Using PBEsol in GPAW, we look for the pressure at which Be (hcp) reaches a c-axis Drude plasma energy of 4.880 eV, allowing a deviation of 0.008 eV. We cannot choose the setting freely, because runs are possible only at 0, 4, 8, 12 and 16 GPa.

The first run, at 16 GPa, gives 4.914 eV.
Since the first run, made at the end of the range, gave a value that was too high, every setting that could lower it lies on the same side. We take 8 GPa next and find 4.843 eV.
From a straight line through the two latest points, the target should lie near 12.2 GPa. The closest setting available, 12 GPa, yields 4.876 eV.
This result is close enough to the target of 4.880 eV, and the search stops after three runs.